### A search over biaxial strain in the (0001) plane for the wanted in-plane stress of Ga2TeSe (P-3m1)

Here is the question. At which biaxial strain in the (0001) plane does the in-plane stress of Ga2TeSe (P-3m1) reach -0.75 GPa, within 0.20 GPa? We answer it with MACE-MPA-0+D3(BJ) calculations in MACE. There are runs at -2, -1, +1 and +2 %. Those are the only settings we can use.

The first run is at +2 %. It gives 1.59 GPa.

The value came out too high. What we know is that more stretching needs more tensile stress. So -1 % is the sensible next step. It gives -0.85 GPa.

That result falls inside the tolerance. The search ends here, with two runs in total.

Exactly -0.75 GPa would lie near -0.88 %. That follows from interpolating between the runs.